Calculations with r2SCAN in VASP 6.6.1 were used to find the biaxial strain in the (110) plane giving SrTaO3 (cubic perovskite) a volume per atom of 13.364 Å³, within 0.030 Å³. Only the settings 0, +1.5, +3 and +4.5 % were available for the runs.

At 0 %, the first run gave 13.167 Å³. The result up to this point was too low, and stretching a crystal usually gives it more volume. The search therefore went on with +1.5 %, which gave 13.368 Å³. With this the target was reached within the tolerance. The search took two runs in total. The runs, interpolated, placed an exact 13.364 Å³ near +1.47 %.